## Tuning the mean nearest-neighbour distance of CdSnO2 (P4mm) by pressure

To see at which pressure CdSnO2 (P4mm) attains a mean nearest-neighbour distance of 2.1704 Å, within 0.0006 Å, we run a sequence of calculations with PBEsol+D3 in GPAW. The calculations are limited to a fixed set of settings, namely 0, 1, 2 and 3 GPa, and no values in between are available.

Starting at 0 GPa, we find 2.1828 Å.

The value so far is too high. Since pressure usually brings the atoms closer together, the next setting should lie on the side this indicates, and so we take 1 GPa, which gives 2.1779 Å.

Treating the last two runs as lying on a straight line, the target falls at about 2.5 GPa. At 3 GPa, the nearest available setting, we find 2.1702 Å.

This meets the target: at 3 GPa the value is 2.1702 Å, after three runs in all.